A search over the share of Y replaced by Lu for a target volume per atom of Y2Mg (R32)

Calculations with PBE in CP2K are used to find a share of Y replaced by Lu for Y2Mg (R32). At that setting, the volume per atom should equal 29.3 Å³ within 0.1 Å³. Runs are possible at 0, 25, 50, 75 and 100 %, and at no other setting.

The search starts at 75 %, which gives 28.1 Å³.

The value is below the target. The direction to move is not yet known, so we try 100 %. The result is 27.5 Å³.

Drawing a straight line through the last two points, we expect the target near 25 %. The run at 25 %, the nearest setting, gives 29.3 Å³.

This lies within the tolerance of the target, so the search ends.